Finding a suitable lattice parameter a among crystals with the fluorite structure

Which of 9 crystals with the fluorite structure has a lattice parameter a of 4.7237 Å, to within 0.0400 Å? We calculate the lattice parameter a for one candidate at a time, using LDA in the unnamed plane-wave code.

The following table gives the mean atomic mass of each candidate. These values are already known.

| candidate | mean atomic mass (u) |
|---|---|
| TiH2 | 16.6 |
| NiCu2 | 61.9 |
| NiPt2 | 149.6 |
| LaH2 | 47.0 |
| CoSi2 | 38.4 |
| CaF2 | 26.0 |
| CeO2 | 57.4 |
| SiO2 | 20.0 |
| BaO2 | 56.4 |

For crystals with the fluorite structure, earlier results suggest that the lattice parameter a is mostly larger where the mean atomic mass is higher. This is our guide in choosing the next candidate.

Our first calculation is for BaO2, and it gives 5.9668 Å. That is too high, so we pick a crystal with a lower mean atomic mass: TiH2, whose mean atomic mass is 16.6 u. It gives 4.3424 Å. Fitting a straight line to the last two results, we expect the target near a mean atomic mass of 25.9 u. We try CaF2, the nearest remaining candidate at 26.0 u, and get 5.3259 Å. A straight line through the last two results puts the target at a mean atomic mass of about 20.2 u. Of the crystals left, SiO2 comes nearest, with 20.0 u, and it gives 4.5080 Å. It is worth pausing to see why we stop here. The guiding rule, together with what we have calculated, tells us that mean atomic mass ought to lie between 20.0 u and 26.0 u. When we check the remaining candidates, none of them does. The best result we obtained was for SiO2, at 4.5080 Å, after four runs in all.